### Screening crystals of space group P3m1 for a target mean nearest-neighbour distance

Using UPET with PET-OMat-S, I determine which of 12 crystals of space group P3m1 has a mean nearest-neighbour distance of 2.6051 Å, to within 0.0200 Å, by calculating one candidate after another.

Known beforehand is the mean atomic mass of each candidate, as listed here:

```
candidate    mean atomic mass (u)
YTiO3                       36.95
ZnHg2Te2S                  125.64
Zn2BeSe2S                   54.96
HfWCN                       97.09
AlGaAuP3                    64.43
Ni2CuPt                     94.00
Mg8Te2Se3S3                 48.92
PdPt2Mo3Si3                 96.52
MgCd2HgS4                   72.24
W3MoB8                      61.16
Si5Sn3                      62.07
Cd2Hg2SeS3                 100.14
```

I guide the choice by a trend seen in earlier results for crystals of space group P3m1: those with a higher mean atomic mass mostly have a larger mean nearest-neighbour distance.

I start with MgCd2HgS4. Its mean nearest-neighbour distance comes out as 2.5364 Å.

The last value is too low. I continue with Ni2CuPt, whose mean atomic mass of 94.00 u is higher, and get 2.5123 Å.

The result for Ni2CuPt went against the expected direction, so the mean atomic mass is not all that matters. I carry on with the search. With the result below the target, I go to a higher mean atomic mass and calculate HfWCN (97.09 u). It gives 2.2184 Å.

With HfWCN, the value moved away from the target. This shows that the mean atomic mass is not the only thing that counts. I continue. With the result below the target, I go to a higher mean atomic mass and calculate ZnHg2Te2S (125.64 u). It gives 2.6796 Å.

Since the result exceeds the target, I choose Cd2Hg2SeS3, with a lower mean atomic mass of 100.14 u. It yields 2.5947 Å.

The result is close enough to 2.6051 Å, so this crystal is my answer.